A target minimum direct gap sought across crystals that contain tin

This entry documents a search among 10 crystals that contain tin for a minimum direct gap of 2.361 eV (tolerance 0.100 eV), evaluating candidates individually with PBE0@PBE in GPAW. The geometries used here were obtained from an earlier relaxation with LDA. The following table gives the known mean atomic mass for all candidates.

| candidate | structure | mean atomic mass (u) |
|---|---|---|
| Sn3N4 | P31c | 58.9 |
| Si3SnO8 | C2 | 27.6 |
| MgCdSn2O4 | P4mm | 54.8 |
| MgSn2O4 | Imma | 46.5 |
| SrHf2SnO6 | Amm2 | 65.9 |
| SiGe2SnO8 | C2/m | 35.0 |
| SnPbBi2O6 | R3 | 84.0 |
| ZnSnO3 | R-3 | 46.4 |
| Si2SnO6 | C2 | 30.1 |
| CaSnO3 | cubic perovskite | 41.4 |

In earlier results for crystals that contain tin, the minimum direct gap was mostly smaller when the mean atomic mass was higher. This tendency is used to select among the candidates.

SiGe2SnO8 is taken first. Its minimum direct gap comes out as 4.870 eV. To bring the result down, a crystal with a higher mean atomic mass is chosen, namely Sn3N4 at 58.9 u, and it yields 2.300 eV. The search therefore ends with this crystal, having required two runs in total.